For Si7GeC8 (P3m1), we look for the strain along [0001] under uniaxial stress that gives a mean nearest-neighbour distance of 1.896 Å, to within 0.001 Å. Each run is an r2SCAN calculation in the unnamed plane-wave code. Only the settings -1, 0, +1 and +2 % are open to calculation, and no values in between can be tried.

The first run, at 0 %, gives 1.891 Å.

So far the value is too low. Physics gives a clear hint here: stretching a crystal usually moves its atoms apart. Following that hint, we move to +1 % and obtain 1.896 Å.

This result lies within the tolerance, which completes the search.